Which of 10 crystals that contain aluminium has an elastic constant C44 of 117.5 GPa, within 4.0 GPa? This was determined by calculating the elastic constant C44 of one candidate at a time in UPET with PET-OMat-S. Values of formation energy known from earlier calculations are listed below for each candidate:

```
candidate           formation energy (eV/atom)
AlCu8 (I4/mmm)                          -0.085
Al4CdAs4S (R3m)                         -0.525
AlFe2Co (P4/mmm)                        -0.209
ScAl4Ga3N8 (R-3m)                       -0.854
InAlSb2 (R3m)                           -0.111
TaAlCoRu (P4mm)                         -0.501
TaAlCoIr (P4mm)                         -0.594
TiCrAlC (P-3m1)                         -0.458
HfNbAlN3 (P3m1)                         -1.275
Ti2AlSn (P6_3/mmc)                      -0.168
```

Earlier results for crystals that contain aluminium indicate that those with a higher formation energy mostly have a lower elastic constant C44, and the choice was guided by this.

For AlCu8, taken as the first candidate, 76.9 GPa is obtained. This is too low, so a crystal with a lower formation energy is taken next: TiCrAlC, with a formation energy of -0.458 eV/atom. It gives 119.1 GPa. This crystal is thus the one that was sought, found after two runs.